Among 13 films with (11-20) faces, I looked for one with a surface energy of 3.197 J/m² to within 0.100 J/m², running PET-MAD-S 1.6 in UPET 0.3.1 on one candidate after the other.

The table lists the mean nearest-neighbour distance for each candidate, as obtained in earlier calculations.

```
candidate          crystal structure    film  mean nearest-neighbour distance (Å)
Cd2SeS(11-20)                   R-3m   7.9 Å                               2.5791
ZrTi3N4(11-20)                  R-3m   4.6 Å                               2.0823
InAlN2(11-20)                   P3m1  10.0 Å                               1.9170
K4BeAsP(11-20)                   R3m  11.3 Å                               2.6826
ZnS(11-20)                  wurtzite   3.8 Å                               2.2492
ZnGeAsP(11-20)                   R3m   5.9 Å                               2.3131
ZrTiN2(11-20)                  P-6m2   6.1 Å                               2.0593
MgTe(11-20)                 wurtzite  13.7 Å                               2.7594
Ba2AuPtAs2(11-20)              P-6m2   4.4 Å                               2.6681
GaInSbAs(11-20)                  R3m   4.4 Å                               2.5134
HfMoN2(11-20)                  P-6m2   7.4 Å                               2.1175
Hg5Se4S(11-20)                   R3m   4.3 Å                               2.5589
MgTiB4(11-20)                 P6/mmm   9.0 Å                               1.9321
```

Earlier results for films with (11-20) faces show that those with a larger mean nearest-neighbour distance mostly have a lower surface energy. That guides the choice of the next candidate.

I started with K4BeAsP(11-20) and got a surface energy of 0.347 J/m². That is too low, so the next pick has a smaller mean nearest-neighbour distance: MgTiB4(11-20), with 1.9321 Å. It gives 3.240 J/m². The value is acceptably close to 3.197 J/m², which makes this crystal the answer.